Worked example: tuning the minimum direct gap of Ti2SnPb3O9 (P4mm) through the biaxial strain in the (001) plane

The task in this exercise is to find the biaxial strain in the (001) plane that brings the minimum direct gap of Ti2SnPb3O9 (P4mm) to 3.28 eV, to within 0.02 eV, using HSE03 as implemented in VASP. These values were computed on structures relaxed beforehand with PBEsol. Calculations are available only at the following settings: -1.5, -1, -0.5 and 0 %.

To start, we try 0 %, which gives 3.14 eV. Here the first result is too low, and it came from an extreme setting. That leaves settings on one side only. Taking -0.5 % next, we obtain 3.28 eV. This is within the tolerance, so the search ends.